The question for CdS (zinc blende) is at which biaxial strain in the (111) plane its mean nearest-neighbour distance reaches 2.515 Å, within 0.001 Å. We are answering it with PBEsol calculations in the unnamed plane-wave code. Only -0.75, 0, +0.75 and +1.5 % are open to us as settings for the runs.

First up is the run at 0 %, which gives 2.522 Å. Our current value is too high, and stretching a crystal usually moves its atoms apart. That tells us which side to search, so the next setting was −0.75 %, giving 2.515 Å. With that inside the tolerance, we can stop. The search used two runs altogether.